**Finding the pressure that gives Al3GaIn2N6 (P3m1) the wanted volume per atom**

To find out at which pressure the volume per atom of Al3GaIn2N6 (P3m1) equals 11.861 Å³ within 0.030 Å³, a series of PBE runs was made in the unnamed code. We only have calculations at 0, 2.5, 5 and 10 GPa, so those are the settings to choose from.

Starting at 0 GPa, we get 12.550 Å³.

So far the result is too high. We know that pressure lowers the volume per atom, so the search moves to 5 GPa. That run gives 12.185 Å³.

A linear estimate from the last two runs points to about 9.4 GPa. We use 10 GPa, the closest setting available, and get 11.867 Å³.

That result is within the tolerance, which ends the search.

Here are all the runs described above, in the order they were made.

```
pressure (GPa)  volume per atom (Å³)
0                             12.550
5                             12.185
10                            11.867
```